# Finding the strain along [111] under uniaxial stress at which Be2C (antifluorite) reaches a target phonon-limited hole mobility at 300 K across the stress

The question addressed here is which strain along [111] under uniaxial stress brings the phonon-limited hole mobility at 300 K across the stress of Be2C (antifluorite) to 708.4 cm²/(V s), to within 20.0 cm²/(V s), and it is answered by a series of PBEsol calculations with Quantum ESPRESSO 7.5. The mobility also draws on other calculations: HSE06 bands from VASP, and GGA electron–phonon couplings from Quantum ESPRESSO. Only the settings -0.8, 0, +0.8 and +1.6 % are admissible in the runs, which means that the search proceeds over these values alone.

The first run, at 0 %, gives 898.8 cm²/(V s). Since the value is too high and a single point cannot indicate which way to proceed, a second run at +0.8 % follows. It gives 1029.8 cm²/(V s). A straight line through the last two runs reaches the target at about -1.16 %. The nearest available setting is -0.8 %, and there the calculation gives 715.9 cm²/(V s). The result therefore agrees with the target of 708.4 cm²/(V s) within the tolerance, and no further runs are needed.

The following table gives every run of the procedure in the sequence in which it was performed.

```
strain (%),phonon-limited hole mobility at 300 K across the stress (cm²/(V s))
0,898.8
0.8,1029.8
-0.8,715.9
```